Here we search for the share of Te replaced by Se that brings the density of SnTe (rock salt) to 5.94 g/cm³ within 0.02 g/cm³, using PBE in Quantum ESPRESSO. Only 0, 25, 50, 75 and 100 % can be chosen as settings for a run.

The starting run at 75 % comes out at 5.99 g/cm³. We are above the target and need a second point to find the direction. At 100 % the result is 5.93 g/cm³.

That is within the tolerance, and the search ends here. Interpolated between the runs, exactly 5.94 g/cm³ corresponds to about 95.8 %.